This search looks for the strain along [0001] under uniaxial stress at which the density of NbVBC (R3m) equals 6.43 g/cm³, to within 0.01 g/cm³. All runs are done with PBE in GPAW. Runs can only be done at 0, +1, +2 and +3 %.

Starting at 0 %, the calculation gives 6.52 g/cm³. The current result is too high, and stretching a crystal usually lowers its density. The search therefore continues with +2 %, which gives 6.47 g/cm³. A straight line through the last two points crosses the target at about +3.6 %. Of the available settings, +3 % is nearest. It gives 6.43 g/cm³. That lies within the tolerance around the target of 6.43 g/cm³. The search stops here.